Goal of this workflow: a volume per atom of 15.0 Å³ (within 0.4 Å³) for Li2S (antifluorite), reached by adjusting the share of Li replaced by Na. Each run is a PET-OMAD-S calculation in UPET 0.3.1. Only the following settings are available for runs: 0, 25, 50, 87.5 and 100 %.

Our first setting is 100 %, which gives 23.0 Å³. With the first run at the end of the range already too high, every remaining candidate lies on one side. The workflow picks 87.5 % and obtains 22.1 Å³. Still short of the target after a step in the right direction. At 50 %, further along, the value is 19.4 Å³.

We keep going the same way, now to 25 %, since the last step did not reach the target. The result is 17.5 Å³. That moved in the right direction, though not far enough. The next run is at 0 %, further on, and gives 15.0 Å³. The result falls within the tolerance, which completes the search.

Here is the full list of runs described above, from first to last.

```
share replaced (%)	volume per atom (Å³)
100	23.0
87.5	22.1
50	19.4
25	17.5
0	15.0
```